Below, 15 crystals that contain manganese are examined one at a time until one has a net spin moment per atom within 0.1 μB of 0.4 μB. Each net spin moment per atom is calculated with PBEsol in GPAW.

The density of states near the Fermi level of each candidate is known from earlier calculations and is listed below.

| candidate | structure | DOS within 0.2 eV of the Fermi level (states/eV per atom) |
|---|---|---|
| MnPt5 | Cmmm | 1.1 |
| MnFe3 | Cmmm | 1.0 |
| MnCr2Te4 | C2/m | 0.5 |
| MnNiAs | Pmm2 | 0.5 |
| NbMnP2 | P-3m1 | 0.6 |
| MnCoNi3Pt3 | P4mm | 1.2 |
| MnGaAgPt | F-43m | 0.5 |
| MnWB8 | P2/m | 0.2 |
| ZrMn2Ru4Mo | R-3m | 0.7 |
| Sr2MnWO6 | Fm-3m | 0.3 |
| MnAgPtSn | F-43m | 0.4 |
| Ti3Mn3InAs | Amm2 | 0.8 |
| MnFe2Ni2Pd | Cm | 0.8 |
| LaMnZn2 | P4/mmm | 0.8 |
| MnFe6Ge | P4/mmm | 1.1 |

We rely on a trend seen in earlier results for crystals that contain manganese. Those with a higher density of states near the Fermi level mostly have a larger net spin moment per atom.

First we calculate MnCr2Te4, which gives 0.2 μB.

Since the value falls short of the target, NbMnP2 was taken next because of its higher density of states near the Fermi level of 0.6 states/eV per atom. The result is 0.4 μB.

That matches the target of 0.4 μB, so this crystal is the one sought.